Here I try to find, out of 16 crystals that contain germanium, one whose maximum zone-centre phonon frequency without LO shift is 947.65 cm⁻¹ within 30.00 cm⁻¹. Each candidate is calculated separately with PET-MAD-S 1.6 in UPET 0.3.1.

Earlier calculations provide the bulk modulus for each candidate, as follows.

```
candidate,structure,bulk modulus (GPa)
Lu6ZnGeC2,P4/mmm,103.80
Si9Ge5,R3m,80.99
Ge4SnPb3,P3m1,46.90
TiVGe2,R-3m,109.44
Si2Ge2PbC,P3m1,78.76
Hf5GeN8,Pm,116.27
MgGeN2,R3m,136.72
Pd3PtSi2Ge2,Pm,140.65
ThGeSe,I4/mmm,90.47
Si3Ge3N8,C2,242.39
Li4InGe,P-6m2,31.55
GeSn3C2,Cmc2_1,93.23
GeSn2Pb,P3m1,42.43
Nb3GeSnC3,Pm,102.86
MgGa2GeN4,Pmm2,162.44
GeSn2Pb,Pmm2,41.61
```

My choice was guided by earlier results for crystals that contain germanium. In these, a higher bulk modulus mostly comes with a higher maximum zone-centre phonon frequency without LO shift.

MgGeN2 comes first, and its maximum zone-centre phonon frequency without LO shift is 854.21 cm⁻¹. The result is too low. I move to a higher bulk modulus and try MgGa2GeN4 (162.44 GPa), which gives 774.63 cm⁻¹. Contrary to the rule of thumb, MgGa2GeN4 took the value further from the target. The bulk modulus clearly does not decide everything, and I go on. To bring the value up, I pick Si3Ge3N8, with a higher bulk modulus (242.39 GPa), and get 928.94 cm⁻¹. So this crystal is the one I was looking for, found after three runs.